We searched 13 point defects in crystals that contain phosphorus for one with a change in volume per atom of 3.987 %, within 0.200 %. Each candidate was calculated in turn with LDA in CP2K. The candidates and their distance to the site's neighbours, taken from earlier calculations, are given below.

```
candidate    crystal structure                      defect  mean distance to neighbours (Å)
Al2Ga3InP6                Pmm2                     8.33% S                            2.409
Al8P3N5                   P3m1                    4.17% Pb                            2.532
CaCd2P2                  P-3m1  Sn-doped, cell of 30 atoms                            2.873
Al3BAs2P2                 P3m1  Pb-doped, cell of 32 atoms                            2.545
Ga7As2P5                   R3m  Si-doped, cell of 42 atoms                            2.355
Ga3P2N                    P3m1   O-doped, cell of 24 atoms                            2.309
AlGa3P4                   P3m1                    16.7% Si                            2.270
Ga3As2P                   Pmm2  Si-doped, cell of 24 atoms                            2.361
Ga3In2P5                  Imm2  Sn-doped, cell of 30 atoms                            2.543
Al6As5P                     Pm  Mg-doped, cell of 24 atoms                            2.522
In5As4P                    I-4                      25% Te                            2.886
Al2Ga3As4P                 R3m                       25% S                            2.365
Al2Ga3As2P3                R3m  Zn-doped, cell of 30 atoms                            2.388
```

Earlier results for point defects in crystals that contain phosphorus show that those with a larger distance to the site's neighbours mostly have a larger change in volume per atom. We used this to guide the choice.

1. The first calculation, for Pb-doped Al3BAs2P2, gives 5.007 %.
2. The result exceeds the target. Mg-doped Al6As5P, with its smaller distance to the site's neighbours of 2.522 Å, gives 1.469 %.
3. The result falls short of the target. Sn-doped Ga3In2P5, with its larger distance to the site's neighbours of 2.543 Å, gives 2.291 %.

The search ended without a match. From the results so far and the search rule, the wanted crystal should have a distance to the site's neighbours between 2.543 Å and 2.545 Å. None of the untried candidates lies in this range. The closest result was that of Pb-doped Al3BAs2P2, with 5.007 %.